Dependence of the ionisation energy of MgGeP2 (Pna2_1) on thickness of a film with (010) faces, with a search for a set value

The question addressed here is at which thickness of a film with (010) faces the ionisation energy of MgGeP2 (Pna2_1) equals 5.484 eV to within 0.009 eV. Calculations with PBE in the unnamed plane-wave code are used to answer it. The available runs are restricted to the settings 4.1, 8.2, 12.2 and 16.3 Å.

The first run, at 8.2 Å, gives 5.506 eV. As the value is too high and its dependence on the setting is not yet known, the next run is placed at 16.3 Å. It gives 5.443 eV. With the target between the values obtained at 8.2 Å and 16.3 Å, the next run is placed at 12.2 Å. The result is 5.483 eV. This meets the target within the tolerance, and the search is concluded.